Our task is to find a crystal. It should have an ionisation energy of 4.559 eV, within 0.200 eV. The candidates are 12 films with (100) faces, and we calculate them one by one with PBEsol in Quantum ESPRESSO. We already know the band gap for every candidate from earlier calculations. Here they are.

```
candidate       crystal structure             film  band gap (eV)
Si3Ge(100)                   Fmm2  9.7 Å, H-capped           0.90
Al2Ga3As5(100)              I-4m2            6.0 Å           0.15
GaNO4(100)                    I-4            9.1 Å           3.08
KH2N(100)                P4_2/ncm            9.9 Å           2.06
InAlN2(100)                Pmn2_1            8.2 Å           1.14
Al2O3(100)                   C2/m            5.7 Å           4.28
MgHg2Te2S(100)               Imm2            8.9 Å           0.58
AlB2N3(100)                 I-4m2            6.8 Å           1.38
SiGeO4(100)                  P2_1            4.4 Å           4.24
BaFe2S2O(100)                Pmmn            3.8 Å           0.15
HgCdTe2(100)               Pmn2_1            6.9 Å           1.42
CsRbO2(100)                  Imm2           10.5 Å           0.97
```

Earlier work on films with (100) faces gives us a hint. If the band gap is larger, the ionisation energy is mostly higher as well. We follow this hint when choosing. First we calculate HgCdTe2(100). The result is 5.298 eV. The result is above what we want. We turn to Si3Ge(100), which has a smaller band gap of 0.90 eV. Its calculation gives 4.623 eV. So this crystal matches the target of 4.559 eV. We can stop the search now.